For CoPd (Pmma), the biaxial strain in the (001) plane is varied until the density of states near the Fermi level comes to 1.22 states/eV per atom within 0.01 states/eV per atom. Runs use VASP 6.6.1 with PBEsol+SOC. Crystal structures come from a prior relaxation with PBEsol. Runs are possible only at -3, -1.5, 0, +1.5 and +3 %.

The search starts at 0 % with a result of 1.10 states/eV per atom. To find the direction from a result that is too low, a second run is made at +3 %, giving 1.22 states/eV per atom. That is close enough to 1.22 states/eV per atom, and no further runs are made.